# Finding a crystal with a given elastic constant C13 among crystals that contain magnesium

Our task is to find, among 14 crystals that contain magnesium, a crystal with an elastic constant C13 of 22 GPa, within 2 GPa. Each candidate is calculated in turn with PBE, using VASP 6.6.1.

Before starting, we list the volume per atom of each candidate, which is known from earlier calculations.

```
candidate    structure  volume per atom (Å³)
CaMgTeSe           R3m                  26.5
MgPb3Se4          R-3m                  27.7
MgHgTeSe           R3m                  31.9
Mg3TeSeS          P3m1                  27.8
MgZnSeS           P3m1                  23.4
MgSe          wurtzite                  26.9
MgZn4Te5           R3m                  30.5
MgOsO3            R-3c                  10.7
Y2MgS4           P-6m2                  28.3
MgGeO3             R-3                  10.1
Mg2Cd2TeSe3       P3m1                  30.1
K2Mg2BiSb         P4mm                  33.5
Mg4Te3Se          P3m1                  32.5
MgZn2HgS4         P3m1                  22.5
```

Since earlier results for crystals that contain magnesium mostly pair a larger volume per atom with a lower elastic constant C13, we can use the volume per atom to steer the search among these candidates.

1. We start with MgGeO3, whose elastic constant C13 comes out as 75 GPa.
2. As the last result is too high, we pick MgZn2HgS4, whose volume per atom of 22.5 Å³ is larger, and find 39 GPa.
3. A straight line through the last two results puts the target at a volume per atom of about 28.4 Å³. Of the crystals left, Y2MgS4 comes nearest, with 28.3 Å³, and it gives 37 GPa.
4. This is too high, so a crystal with a larger volume per atom is chosen next: MgHgTeSe, with a volume per atom of 31.9 Å³. It gives 24 GPa.

With this result inside the tolerance, we have found the crystal we were looking for.